# Maximum zone-centre phonon frequency without LO shift as a selection criterion for crystals of space group P3m1

The aim is to identify which of 14 crystals of space group P3m1 has a maximum zone-centre phonon frequency without LO shift of 944 cm⁻¹ within 20 cm⁻¹. Candidates are calculated one after another with PBEsol in VASP 6.6.1. Known values of the mean atomic mass for the candidates are collected in the table below.

| candidate | mean atomic mass (u) |
|---|---|
| LiCuHBr | 37.8 |
| ScAuSe2 | 100.0 |
| SnPbC2 | 87.5 |
| InCuSe2 | 84.1 |
| TaV2CN2 | 53.8 |
| Cd5HgSe3S3 | 91.3 |
| In3P2N | 70.1 |
| CoCu2Ag | 73.5 |
| In6SbAs5 | 98.8 |
| MgMnTe2 | 83.6 |
| Al2BAs3 | 48.3 |
| BaSrHgAs2 | 115.1 |
| HfZnN2 | 68.0 |
| Cd3SnTeSe3 | 102.6 |

Earlier results for crystals of space group P3m1 show that those with a higher mean atomic mass mostly have a lower maximum zone-centre phonon frequency without LO shift. This is used to guide the choice of candidates. The first candidate is SnPbC2, for which a maximum zone-centre phonon frequency without LO shift of 624 cm⁻¹ is obtained. A lower mean atomic mass is sought in the next candidate because the last result lies below the target. This leads to TaV2CN2, with 53.8 u, which gives 718 cm⁻¹. This result is below the target, so a crystal with a lower mean atomic mass is taken next: LiCuHBr, whose mean atomic mass is 37.8 u. It gives 938 cm⁻¹. This is within the tolerance around the target of 944 cm⁻¹, so this crystal is the one sought. The search is ended after three runs.